We looked for the share of N replaced by C at which the lattice parameter c of ZrHf4N5 (Immm) comes to 16.4503 Å, allowing a tolerance of 0.0200 Å. Each run used r2SCAN in VASP. Bear in mind that we can only look at 0, 20, 80 and 100 %, since those are the settings for which runs can be done here.

The first run, at 80 %, gives 16.3782 Å.

This falls short of the target, but a single run cannot tell which way to go. A second run at 100 % gives 16.4428 Å.

That meets the target within the tolerance, which ends the search after two runs.